The aim is to find which of 12 films that contain yttrium has an ionisation energy of 4.954 eV, within 0.100 eV. The ionisation energy is calculated for one candidate at a time with HSE06@PBE in GPAW. All structures used here had first been relaxed with PBEsol. Values of band gap from earlier calculations are collected for all candidates in the following table.

```
candidate	crystal structure	film	band gap (eV)
KYF4(11-20)	R-3m	5.9 Å	8.371
YOF(0001)	R-3m	6.3 Å	6.246
Y2TeO6(10-11)	R-3	9.8 Å	4.732
Y2O3(11-20)	P-3m1	3.6 Å	4.245
YAlO3(11-20)	R-3c	7.9 Å	5.658
Na3YCl6(11-20)	R-3	7.0 Å	6.118
Y2HfGeO7(010)	Cm	13.9 Å	5.315
Y2AlInN4(11-20)	P3m1	7.2 Å	2.228
LaYO3(11-20)	P3m1	5.7 Å	3.878
Y2HfSiO7(010)	Cm	13.8 Å	5.486
YN(001)	rock salt	7.3 Å	1.439
Y2Si2O7(110)	C2/m	10.7 Å	5.938
```

For films that contain yttrium, earlier results show that a larger band gap mostly goes with a higher ionisation energy, and the choice of candidates followed this trend.

1. The first calculation, for Y2HfSiO7(010), gives 6.881 eV.
2. Since the value is too high, the next candidate is LaYO3(11-20), with a smaller band gap of 3.878 eV. Its result is 5.021 eV.

This is within the tolerance, and the search ended after two runs with this crystal.